Calculations with SevenNet 0.13.0 at the SevenNet-l3i5 level were carried out candidate by candidate to find which of 10 crystals that contain zinc has a longitudinal speed of sound of 5.290 km/s within 0.070 km/s.

The following table collects the mean nearest-neighbour distances of the candidates, which are known from earlier calculations.

```
candidate,mean nearest-neighbour distance (Å)
MgZn2CdO4 (Pm),2.023
ZnIn2O4 (spinel),2.103
MgZnSi2O6 (Cm),1.775
ZnCd5Se5S (Pm),2.598
Mg2ZnCd3O6 (P2/m),2.121
ZrHf3Zn4O12 (R3),2.010
TaNb3Zn2Ge4Sb2 (I4mm),2.729
ZnGa2O4 (spinel),2.008
Mg2Zn3CdO6 (R3),2.011
MgZn6CdO8 (Cm),2.011
```

Earlier results for crystals that contain zinc show that those with a larger mean nearest-neighbour distance mostly have a lower longitudinal speed of sound. This guides the choice among the candidates. The search starts with MgZn6CdO8, which yields a longitudinal speed of sound of 5.654 km/s. With the result above the target, we turned to Mg2ZnCd3O6, whose mean nearest-neighbour distance of 2.121 Å is larger, and found 5.256 km/s. The search therefore ends with this crystal, which is the one that was sought.